Task: find the biaxial strain in its plane at which MgSn3O4 (single layer) has a band gap of 2.83 eV ± 0.01 eV, using TPSS in VASP. All crystal structures had been relaxed with PBEsol before these calculations. Runs can be done only at -0.75, 0, +0.75 and +1.5 %.

The first run, at 0 %, gives 2.81 eV. Since one run cannot tell which way raises the value, the next run is at +1.5 %, giving 2.71 eV.

Wrong direction. The run at -0.75 %, on the opposite side, gives 2.83 eV. That meets the target 2.83 eV within the tolerance. Search complete after three runs.